Selection of a crystal with a chosen formation energy from crystals that contain beryllium

Candidates from a set of 12 crystals that contain beryllium are calculated in turn, with LDA in GPAW, until one has a formation energy within 0.040 eV/atom of -0.757 eV/atom.

Earlier calculations give the mean nearest-neighbour distance for every candidate. The values are as follows.

```
candidate         mean nearest-neighbour distance (Å)
Be6TeSe5 (Cm)                                   2.215
Zn2BeS3 (P3m1)                                  2.182
Zn3BeSeS3 (P3m1)                                2.227
MgBe2As2 (P-3m1)                                2.361
Zn3BeS4 (P3m1)                                  2.212
MgBeSi2As4 (I-4)                                2.323
ZnBeO2 (Pmn2_1)                                 1.704
BeGeSb2 (R3m)                                   2.461
BeSnAs2 (R3m)                                   2.355
Be2TeSe (Cm)                                    2.255
BeHgS2 (P-4m2)                                  2.218
Be6Te5Se (Cm)                                   2.319
```

Previous results for crystals that contain beryllium relate the two properties. Those with a larger mean nearest-neighbour distance mostly have a higher formation energy, and this directs the choice.

The calculation for BeGeSb2, the first candidate, yields 0.091 eV/atom.

The result exceeds the target. The next candidate should have a smaller mean nearest-neighbour distance, and Zn3BeS4, at 2.212 Å, is chosen. It yields -0.950 eV/atom.

A straight line through the two most recent points reaches the target at a mean nearest-neighbour distance of roughly 2.258 Å. The nearest candidate left is Be2TeSe, at 2.255 Å, and its result is -0.570 eV/atom.

A value above the target calls for a smaller mean nearest-neighbour distance. The choice is Be6TeSe5, whose mean nearest-neighbour distance is 2.215 Å, and its result is -0.731 eV/atom.

The target was -0.757 eV/atom. This crystal meets it within the tolerance, so the search stops here.